Identifying a candidate with the required shear modulus among crystals of space group I-42m

The aim is to find which of 11 crystals of space group I-42m has a shear modulus of 151.9 GPa, to within 0.6 GPa. The shear modulus is calculated for one candidate at a time with PET-MAD-S 1.6+D3(BJ) in UPET.

The candidates and their volume per atom, as obtained in earlier calculations, are tabulated below.

```
candidate	volume per atom (Å³)
Li2AgPSe4	22.5
AlCd2AgTe4	32.3
CdAg2SnTe4	33.4
CdCu2SiSe4	22.0
AlCd2AgSe4	26.2
Al2GaBN4	9.2
AlCd2AgS4	22.8
GaCd2AgS4	23.0
AlAgHg2Te4	32.5
AlGaIn2Sb4	31.5
Cu2HgSiS4	18.9
```

Earlier results for crystals of space group I-42m show that those with a larger volume per atom mostly have a lower shear modulus, and this guides the choice of candidates.

1. First to be calculated is CdAg2SnTe4, with a shear modulus of 9.9 GPa.
2. The value falls short of the target, so the next candidate should have a smaller volume per atom. Al2GaBN4, at 9.2 Å³, gives 151.6 GPa.

This is the crystal that was sought, and the search ends here.